Setting the band gap of WMoSe3S (P3m1) by biaxial strain in the (0001) plane

This memo tracks a search on WMoSe3S (P3m1). The biaxial strain in the (0001) plane is varied until the band gap is 1.158 eV within 0.004 eV. All runs use GLLB-SC in GPAW. All geometries come from a prior relaxation with PBE+D3(BJ). Runs are possible at -2, -1, 0, +1 and +2 % only.

The first run is at -1 %. It gives 1.196 eV. Too high, and one point cannot show the trend. Second run at -2 %: 1.221 eV. That step moved away from the target. A run on the other side, at 0 %, gives 1.166 eV. Moving the right way, but not yet there. Next run: +1 %. It gives 1.148 eV. The search ends without a match. 0 % and +1 % are neighbours, and their results bracket 1.158 eV. Both miss the tolerance. The closest is 0 % at 1.166 eV. Linear interpolation puts the target near +0.4 %.